**Finding the pressure that gives CaSi (Cmcm) the lattice parameter c we want**

We now use the unnamed code and PBEsol to find out at what pressure the lattice parameter c of CaSi (Cmcm) comes to 3.744 Å, allowing a tolerance of 0.006 Å. Each calculation has to use one of the settings listed here: 0, 2, 4, 6 and 8 GPa.

The first run, at 2 GPa, gives 3.830 Å.

At the moment the value is too high. It helps to recall that pressure usually shortens the lattice parameters. Following this, we choose 6 GPa, and the result is 3.771 Å.

Fitting a straight line to the last two runs puts the target at about 7.8 GPa. Running at the nearest available setting, 8 GPa, we obtain 3.746 Å.

This lies within the tolerance, so the search is finished after three runs.